**Share of S replaced by Se required for a target Debye temperature in ZnCd4S5 (Cm)**

Sought: the share of S replaced by Se that gives ZnCd4S5 (Cm) a Debye temperature of 227.3 K ± 2.0 K. Method: PET-OMAD-S. Program: UPET. Calculations are available only at 0, 20, 60, 80 and 100 %.

Run 1: 100 %, result 194.2 K.

Run 1 was placed at a boundary setting and returned a value below the target. All remaining candidates lie on one side of it. The next run, at 60 %, returned 209.1 K.

A straight line through the last two runs reaches the target at about 11 %. The nearest available setting is 20 %, which gives 226.5 K.

This meets the target within the tolerance. No further runs were made.